## Finding the pressure that gives Re2Mo2Se7S (P3m1) the wanted volume per atom

This memo describes a search for the pressure at which Re2Mo2Se7S (P3m1) has a volume per atom of 18.524 Å³, within 0.090 Å³. Each run is a calculation with rev-vdW-DF2 in Quantum ESPRESSO 7.5. The available settings are limited to 0, 2, 4 and 6 GPa, and no runs are possible between or beyond them.

At 0 GPa, the first calculation gives 19.819 Å³. So far the result is too high. It is known that pressure lowers the volume per atom, and this points to 4 GPa as the next setting. That run gives 18.523 Å³. This is within the tolerance, so the search ends here after two runs.